For ZrPI (single layer), we look for the biaxial strain in its plane that brings the film height to 3.195 Å, allowing a tolerance of 0.006 Å. Each run is a calculation with LDA in the unnamed plane-wave code. It is worth stating the constraint explicitly: the only settings available for runs are 0, +1, +2 and +3 %.

Starting at 0 %, we find 3.233 Å.

With the first run at one end of the range and its value too high, there is only one direction left to search. +2 % comes next and yields 3.154 Å.

A linear estimate from the last two runs puts the target at roughly +1.0 %. The nearest setting is +1 %, which gives 3.194 Å.

With this the target of 3.195 Å is reached within the tolerance, and the search ends after three runs.